The task is to find, among 12 crystals that contain tin, one with a band gap of 1.845 eV, give or take 0.080 eV. Candidates are calculated one by one with LDA in VASP. Each structure had first been relaxed with PBE, a separate method from that used for the calculations themselves.

The mean atomic mass of each candidate is already known, and is listed below.

```
candidate,structure,mean atomic mass (u)
Zn4Si2GeSnN8,P1,39
HfSiGe3SnN8,Pm,47
GeSnS2,Cm,64
TiSnPb2O6,Pmm2,68
Zn2SiSnN4,Pc,42
Sr4ZrSn3O12,P4/m,49
SrSnO3,I4/mcm,51
SnSiO4,C222_1,35
HfSi2SnO8,I-4m2,40
Cs2SnI3Cl3,Fmm2,97
SnPb2TeS2,I4mm,121
Ge2SnTe3,Cm,108
```

Looking at earlier results for crystals that contain tin, a higher mean atomic mass generally comes with a smaller band gap. This trend, limited to crystals that contain tin, shapes the search.

We start with SnSiO4, which gives 2.805 eV. That is too high, so the next candidate should have a higher mean atomic mass: TiSnPb2O6, with 68 u. It gives 1.801 eV. With that result, the search has found its crystal, after two runs.